For Ga4In2Se3S3 (single layer), we search for the strain along a shortest lattice vector under uniaxial stress that gives a minimum direct gap of 1.858 eV, within 0.030 eV. Each run uses PBEsol in VASP 6.6.1. Only 0, +1.5, +3 and +6 % are available as settings for the runs.

We start at 0 % and get 2.111 eV. Our first run sits at an extreme setting, and its value comes out too high. Only settings on one side remain, so we try +1.5 % next, which gives 1.982 eV.

The linear estimate from the last two runs points to about +2.9 %, so we run the nearest setting, +3 %, and get 1.852 eV. With this result inside the tolerance, the search is complete.